Finding a target formation energy among crystals of space group I4/mmm

Among 10 crystals of space group I4/mmm, one with a formation energy of -0.476 eV/atom, within 0.100 eV/atom, was sought. Each candidate was calculated in turn with PBE+U in VASP. Known values of mean atomic mass for the candidates are listed below.

```
candidate   mean atomic mass (u)
La4Fe3O10                   52.0
Ba4Cr3O10                   50.9
KMn2Tl2F7                   57.6
GdNb2CuPd8                 104.8
EuAl8Ir4                    87.4
GdIn7Ni2                   107.8
Ba2Tl2FeO6                  75.9
KNa2Fe2F7                   27.5
Gd2Cu6P5                    65.4
EuTi4Fe8                    60.8
```

The choice of the next candidate was guided by earlier results for crystals of space group I4/mmm: in these, a higher mean atomic mass was mostly found together with a higher formation energy.

The first candidate was KNa2Fe2F7, with a formation energy of -2.779 eV/atom. Being too low, this pointed to a crystal with a higher mean atomic mass. The choice was Ba2Tl2FeO6, with 75.9 u, and it gave -1.891 eV/atom. Since the value was too low, GdNb2CuPd8 was calculated next, as its mean atomic mass of 104.8 u was higher. The result was -0.453 eV/atom. This crystal satisfied the target within the tolerance, and no further candidates were checked.